### The strain normal to the plane of Fe13Co3 (P4/mmm) versus the biaxial strain in the (001) plane, and where it meets the target

Which biaxial strain in the (001) plane brings the strain normal to the plane of Fe13Co3 (P4/mmm) to −2.907 %, give or take 0.500 %? The calculations below, done with SevenNet-0 in SevenNet 0.13.0, settle it. Keep in mind that calculations could only be done for -3, -1.5, +1.5 and +3 %.

A first run at −1.5 % yields 2.888 %. So far the result is too high, and a crystal that is stretched in a plane usually gets thinner across it. That points to +3 %, and running it gave −4.831 %. A straight line through the last two runs reaches the target at about +1.9 %. The nearest available setting is +1.5 %, which gives −2.639 %. That is within tolerance of the target, so the search stops here.